The study seeks the biaxial strain in the (0001) plane at which Mg2ZnO3 (P-3m1) has an in-plane stress of -10.3 GPa, within 1.0 GPa. We run r2SCAN in VASP to find it. Runs are available at -2.4, -1.2, +1.2 and +2.4 % and at no other setting.

The first run, at -1.2 %, gives -4.9 GPa. It is known that more stretching needs more tensile stress. As the present result is too high, the search continues with -2.4 % and finds -10.4 GPa.

That meets the target of -10.3 GPa within the tolerance, and the search stops after two runs. From an interpolation between the runs, we estimate that -2.38 % gives exactly -10.3 GPa.